This search covers 10 crystals of space group Pmn2_1 that contain oxygen and targets a band gap of 1.498 eV within 0.200 eV. The band gap is calculated for each candidate in turn, with LDA in VASP 6.6.1. All structures had been relaxed with PBEsol before these calculations. The table below gives the known mean atomic mass of every candidate.

| candidate | mean atomic mass (u) |
|---|---|
| VSnO4 | 38.94 |
| ScTaO4 | 48.32 |
| LaTaO4 | 63.98 |
| VWO4 | 49.80 |
| LuTaO4 | 69.99 |
| ScNbO4 | 33.64 |
| TiVO4 | 27.13 |
| ZrTiO4 | 33.85 |
| YTaO4 | 55.64 |
| TiSiO4 | 23.32 |

Since earlier results for crystals of space group Pmn2_1 that contain oxygen mostly pair a higher mean atomic mass with a larger band gap, we choose candidates accordingly.

Our first calculation, for YTaO4, yields 4.328 eV. The value is above the target. The next candidate should have a lower mean atomic mass. ScNbO4 has 33.64 u, and it gives 2.542 eV. The result is above the target. Next is TiSiO4, with a lower mean atomic mass of 23.32 u, giving 1.589 eV. That matches the target of 1.498 eV, so this is the crystal sought.